Among crystals of space group I-4, a crystal with the right band gap

Which of 14 crystals of space group I-4 has a band gap of 1.766 eV, within 0.090 eV? To find out, the band gap is calculated with PBEsol in the unnamed plane-wave code, one candidate at a time.

What is known beforehand is the mean atomic mass of each crystal, listed in the table below.

| candidate | mean atomic mass (u) |
|---|---|
| VGaCu2Se4 | 70 |
| AlCu2BS4 | 37 |
| GaAgSiSe4 | 75 |
| Si4SnC5 | 29 |
| ZnCu2SiSe4 | 67 |
| Mg2SiGeAs4 | 56 |
| Sc2TaNbO8 | 41 |
| Cd2SiGeN4 | 48 |
| CuAgHgSnSe4 | 101 |
| BaLiAgGeSe4 | 80 |
| ZnAlGaSe4 | 68 |
| LiGaSnS4 | 46 |
| Cd4HgSe5 | 105 |
| Tl2CuAgTe4 | 136 |

In earlier calculations on crystals of space group I-4, a higher mean atomic mass has mostly been accompanied by a smaller band gap, which gives the search a sensible direction. The calculation begins with Mg2SiGeAs4 and returns 1.092 eV. The result falls short, which calls for a crystal with a lower mean atomic mass. The choice falls on AlCu2BS4, at 37 u, and the calculation gives 1.802 eV. With that, the target of 1.766 eV is met within the tolerance, and the search has found its crystal after two runs.